## Search among crystals that contain oxygen for a given mean nearest-neighbour distance

The 13 candidates are crystals that contain oxygen, and the aim is a mean nearest-neighbour distance of 1.978 Å within 0.020 Å. Calculations use MACE-MPA-0+D3(BJ) in MACE, one candidate per run.

The mean atomic mass of each candidate is already known and is listed below.

```json
[
  {"candidate": "Bi2O3", "structure": "Fd-3m", "mean atomic mass (u)": 93},
  {"candidate": "In2O3", "structure": "R-3c", "mean atomic mass (u)": 56},
  {"candidate": "BaCaZr2O6", "structure": "Fm-3m", "mean atomic mass (u)": 46},
  {"candidate": "Ba2Br2O", "structure": "Cmmm", "mean atomic mass (u)": 90},
  {"candidate": "Si2SnCO8", "structure": "C2", "mean atomic mass (u)": 26},
  {"candidate": "Mg3BeO4", "structure": "P3m1", "mean atomic mass (u)": 18},
  {"candidate": "Ba2SrZr3O9", "structure": "Cmmm", "mean atomic mass (u)": 52},
  {"candidate": "GaInO3", "structure": "R-3c", "mean atomic mass (u)": 47},
  {"candidate": "ZrHfTi2O8", "structure": "Cm", "mean atomic mass (u)": 41},
  {"candidate": "Sr2HfTiO6", "structure": "P4mm", "mean atomic mass (u)": 50},
  {"candidate": "Cu8Se3O", "structure": "F-43m", "mean atomic mass (u)": 63},
  {"candidate": "In2Ge4O11", "structure": "P-1", "mean atomic mass (u)": 41},
  {"candidate": "Ba2SrTi3O9", "structure": "Amm2", "mean atomic mass (u)": 43}
]
```

Earlier results for crystals that contain oxygen show that those with a higher mean atomic mass mostly have a larger mean nearest-neighbour distance. This was used to guide the choice.

For Mg3BeO4, taken first, the mean nearest-neighbour distance is 1.844 Å. Too low. Next comes ZrHfTi2O8, whose mean atomic mass is higher (41 u). Result: 1.976 Å. This crystal meets the target. The search was completed in two runs.